The aim was to find, among 12 crystals of three elements, a crystal with a mean nearest-neighbour distance of 1.9247 Å within 0.0300 Å. Calculations used AM05 in VASP, one candidate after another.

The known mean atomic mass of every candidate is listed below.

```
candidate  structure  mean atomic mass (u)
TiNiGe2       Pmn2_1                 62.95
InRh2Ge3        Fmm2                 89.75
SrMgTe2       P4/mmm                 91.78
Hf3TiGe4        Cmmm                109.23
TiCoGe2       Pmn2_1                 63.02
MgZnSe2         P3m1                 61.91
Cd2SeS        P4/mmm                 83.96
Mg3Pd3As4      P-43m                 69.19
Ga3AsP2         P3m1                 57.67
AlBN2          P-4m2                 16.45
Ta3RuC2     P6_3/mmc                111.32
TaMoN2          Pmm2                 76.23
```

The choice of candidates followed a trend from earlier results for crystals of three elements. In these, the mean atomic mass and the mean nearest-neighbour distance mostly rise together.

We began with Mg3Pd3As4, which gives 2.5449 Å. The result exceeds the target. AlBN2, with its lower mean atomic mass of 16.45 u, gives 1.6918 Å. The result falls short of the target. Ga3AsP2, with its higher mean atomic mass of 57.67 u, gives 2.3695 Å. The search ended without a match. From the results so far and the search rule, the wanted crystal should have a mean atomic mass between 16.45 u and 57.67 u. None of the untried candidates lies in this range. The closest result was that of AlBN2, with 1.6918 Å.